Which biaxial strain in its plane gives HfTaSe4 (single layer) the mean nearest-neighbour distance we want

What biaxial strain in its plane puts the mean nearest-neighbour distance of HfTaSe4 (single layer) at 2.6388 Å? Within 0.0020 Å is good enough. We try settings one by one with PBE in the unnamed code. Runs are possible at -3, -1.5, 0, +1.5 and +3 %. That's the full list.

The first run is at 0 %, and it gives 2.6297 Å. So far the value is too low. We know that stretching a crystal usually moves its atoms apart. So the next setting is +1.5 %. It gives 2.6394 Å. That is close enough to 2.6388 Å. The search is done after two runs.